At what strain along [001] under uniaxial stress does the volume per atom of Al2GaP3 (I-4m2) reach 20.968 Å³, to within 0.010 Å³? In this example we answer that question with PET-OMat-S calculations in UPET. Runs are possible at -0.8, 0, +0.8 and +1.6 %, and at no other settings in between or beyond these.

We begin at 0 %, which gives 20.880 Å³. With the value currently too low, we can use the fact that stretching a crystal usually gives it more volume. This points us to +1.6 %, which gives 21.006 Å³.

A straight line through the last two runs reaches the target at about +1.12 %. The nearest setting available is +0.8 %, which gives 20.942 Å³. No setting meets the tolerance. The target of 20.968 Å³ falls between the results for +0.8 % and +1.6 %, which are next to each other in the list of settings. Of these, +0.8 % comes closest, giving 20.942 Å³. Drawing a straight line between the two results suggests the target would be reached at roughly +1.12 %.